**Search over pressure for a chosen minimum optical phonon frequency of Al (P6_3/mmc)**

Target: a minimum optical phonon frequency of 98.82 cm⁻¹ for Al (P6_3/mmc), within 0.70 cm⁻¹. Setting varied: pressure. Each run is calculated with r2SCAN in GPAW 26.7.0. Only the settings 0, 1.5, 3 and 6 GPa are supported for runs.

A first calculation at 3 GPa gives 106.56 cm⁻¹. Too high, but a single run cannot show which way to move. The second run, at 1.5 GPa, yields 102.74 cm⁻¹.

The linear estimate from the last two runs is about 0.0 GPa. The run at 0 GPa, the closest available setting, gives 98.69 cm⁻¹. This is within the tolerance of the target, and the search ends after three runs.